**Finding the biaxial strain in the (110) plane that gives LiMgN (half-Heusler) a chosen minimum direct gap**

We searched for the biaxial strain in the (110) plane that gave LiMgN (half-Heusler) a minimum direct gap of 3.67 eV, within 0.01 eV. The calculations used HSE06@PBE in GPAW. The geometries came from an earlier relaxation with PBE. Runs were possible only at -2.4, -1.6, -0.8 and 0 %.

At 0 %, the first run gave 3.46 eV. The first run sat at the edge of the available settings, and its value came out too low. That left one side to search. -1.6 % came next and gave 3.60 eV. From the last two runs, a straight line gave about -2.40 %. We took -2.4 %, the closest available. It gave 3.67 eV. This was within the tolerance. The search stopped.